Targeting a specified mean nearest-neighbour distance in ZrHfSi2O8 (I-4m2) through control of biaxial strain in the (001) plane

Calculations with SevenNet-l3i5, performed in SevenNet 0.13.0, are used to determine the biaxial strain in the (001) plane at which the mean nearest-neighbour distance of ZrHfSi2O8 (I-4m2) equals 1.748 Å to within 0.001 Å. Calculations are available only at the following settings: 0, +1.5, +3 and +4.5 %.

At 0 %, the initial calculation yields 1.725 Å. The result up to this point is too low. Given that stretching a crystal usually moves its atoms apart, the setting +3 % is examined next. It gives 1.744 Å. The last step brought the value closer but fell short, so the setting is advanced to +4.5 %. The result is 1.748 Å. This is within the tolerance around the target, and no further runs are needed. The search required three runs in total.